**Finding the strain along [11-20] under uniaxial stress that gives GaIn3Sb2As2 (R3m) a target volume per atom**

Calculations with PET-OMat-S in UPET are used to find out at which strain along [11-20] under uniaxial stress the volume per atom of GaIn3Sb2As2 (R3m) equals 31.389 Å³, to within 0.010 Å³. Calculations are possible at -1, -0.5, 0, +0.5 and +1 %. Settings in between these values are not covered.

At 0 %, the first calculation gives 31.459 Å³. The next setting follows from the fact that stretching a crystal usually gives it more volume. Since the value so far is too high, the run is made at -0.5 %, and the result is 31.382 Å³. That is close enough to the target of 31.389 Å³, and the search stops after two runs.